This search looks for the thickness of a hydrogen-capped film with (11-20) faces that brings the minimum direct gap of SiC (wurtzite) to 3.75 eV, to within 0.04 eV, using PBE in VASP. Runs are available at 4.6, 6.2, 7.7 and 9.3 Å and at no other settings.

At 7.7 Å, the opening run comes out at 3.08 eV. The result lies below the target. To find out which way to go, a second run is made at 6.2 Å, and it gives 3.43 eV.

Heading the right way but not yet far enough, the search pushes on to 4.6 Å, where the result is 3.72 eV. This is within the tolerance of the target value, so no further runs are needed.